Given 11 crystals of space group I-4m2 that contain phosphorus, we look for one whose minimum optical phonon frequency equals 206.8 cm⁻¹ within 7.0 cm⁻¹, calculating candidates one by one with PBEsol in VASP 6.6.1.

For all candidates, the mean atomic mass is available beforehand:

```
candidate  mean atomic mass (u)
Al2GaAsP2                 43.43
Al3Sb2P                   59.24
Ga3P2N                    47.52
GaB2PN2                   25.06
Al2InSbP2                 58.75
B3SbP2                    36.02
B3AsP2                    28.22
AlB2PN2                   17.93
In2BAs2P                  70.21
InB2PN2                   32.57
Al2InP2N                  40.79
```

Earlier results for crystals of space group I-4m2 that contain phosphorus show that those with a higher mean atomic mass mostly have a lower minimum optical phonon frequency. This guides the choice of the next candidate.

A first calculation, for Al2GaAsP2, yields a minimum optical phonon frequency of 90.6 cm⁻¹. The result is below target, so a lower mean atomic mass is called for. AlB2PN2 has 17.93 u and comes out at 277.3 cm⁻¹. Linear estimate from the last two points: a mean atomic mass of about 27.56 u. The closest remaining candidate is B3AsP2, at 28.22 u, which gives 208.7 cm⁻¹. Since this agrees with the target 206.8 cm⁻¹, the crystal sought has been found.